The question here is which biaxial strain in the (0001) plane brings the density of states near the Fermi level of Ti2Ga (P6_3/mmc) to 1.09 states/eV per atom within 0.01 states/eV per atom. It is answered with PBEsol calculations in the unnamed plane-wave code. The choice is limited to -4.5, -3, -1.5 and 0 %, because runs were possible only at these settings.

The search begins at 0 %, and the result there is 1.15 states/eV per atom. With the first run at the limit of the range and its value too high, only the settings on the far side were left to try. −3 % came next and gave 1.00 states/eV per atom. The last two runs give a linear estimate of about −1.2 %. The nearest setting to this is −1.5 %, where the result is 1.08 states/eV per atom. This meets the target within the tolerance, which ended the search.